Among 9 crystals that contain caesium, we look for a minimum direct gap of 1.983 eV, within 0.200 eV. The minimum direct gap of each candidate is calculated in turn, with PBE+D3(BJ) in GPAW 26.7.0. The structures used here had already been relaxed with another method, PBE. For every candidate we already know the mean atomic mass, as the following table shows.

```
candidate    structure  mean atomic mass (u)
Cs2PbCl6         Fm-3m                  76.2
CsRb3ICl3        Pm-3m                  77.8
CsClO4           F-43m                  38.7
Cs2Sn2I3Cl3       Pmmm                  99.0
CsBiF6             R-3                  57.0
Cs2SnI3Br3        Fmm2                 111.7
Cs2SnI6          Fm-3m                 127.3
Cs2SnPbBr6      P4/mmm                 107.1
Cs2ZnSnBr6        I4/m                  92.9
```

For crystals that contain caesium, earlier results give a useful rule: the mean atomic mass and the minimum direct gap mostly move in opposite directions, so a higher mean atomic mass points to a smaller minimum direct gap. We let this guide the search. The first candidate is Cs2SnI3Br3, and its minimum direct gap comes out as 0.576 eV. To bring the result up, we pick a crystal with a lower mean atomic mass, namely Cs2ZnSnBr6 at 92.9 u. The calculation gives 1.882 eV. That is within the tolerance, so this crystal is the one we wanted.